## The mean nearest-neighbour distance of crystals that contain zirconium and the search for a target value

We search 11 crystals that contain zirconium for a mean nearest-neighbour distance of 2.272 Å, within 0.030 Å, and calculate the mean nearest-neighbour distance for one candidate at a time with PBEsol in the unnamed plane-wave code.

The table below lists the known mean atomic mass of each candidate.

```
candidate          mean atomic mass (u)
ZrHf3N4 (P-6m2)                    85.3
ZrN (NiAs type)                    52.6
Zr3Hf2AlN6 (C2)                    61.8
Zr3C2N (P6_322)                    52.0
ZrGeO4 (I4_1/a)                    38.0
SrZr2PbO6 (I-42m)                  57.3
Zr3TiN4 (P4/mmm)                   47.2
ZrAl (Cmcm)                        59.1
ZrHfSi2 (Pmc2_1)                   81.5
ZrNi4Cu (F-43m)                    64.9
ZrHfSi2O8 (I-4m2)                  37.8
```

Earlier results show a trend for crystals that contain zirconium. When their mean atomic mass is higher, their mean nearest-neighbour distance is mostly larger as well, so I let this guide the choice. The first candidate is ZrHfSi2, and its mean nearest-neighbour distance is 2.579 Å. Since the last value is too high, the next candidate is ZrNi4Cu, with a lower mean atomic mass of 64.9 u. We obtain 2.470 Å. With the result above the target, we turn to a lower mean atomic mass. The candidate ZrN has a mean atomic mass of 52.6 u and gives 2.277 Å. The search stops here, after three runs, because this crystal meets the target closely enough.